At what biaxial strain in the (001) plane does the volume per atom of ZrTi2N3 (Immm) reach 10.240 Å³, to within 0.020 Å³? We answer this with calculations using PBE in VASP. Only the settings -3, -2, -1 and 0 % are open to calculation, and no values in between can be tried.

The search opens with a run at 0 %, which gives 10.524 Å³. So far the value is too high. Physics gives a clear hint here: stretching a crystal usually gives it more volume. Following that hint, we move to -1 % and obtain 10.384 Å³. By a straight-line estimate from the two latest runs, we need about -2.0 %. The closest setting is -2 %, which gives 10.246 Å³. That is close enough to the target of 10.240 Å³, so we stop.